This part asks at which biaxial strain in the (0001) plane the band gap of CdCl2 (R-3m) comes to 3.147 eV, with a tolerance of 0.010 eV. To answer this, calculations were run with PBE+D3 in VASP. Calculations can only be carried out at the following settings: 0, +1, +2 and +3 %.

The value at 0 %, the first setting tried, is 3.403 eV. Since the first result was too high and it came from the setting at the very end of the range, the search had to move in the only direction left. This led to +2 %, which gave 3.240 eV. Following a straight line through the last two points, the target should be reached at about +3.1 %. At +3 %, the closest setting available, the result is 3.150 eV. This is within the tolerance of the target, so the search ends here.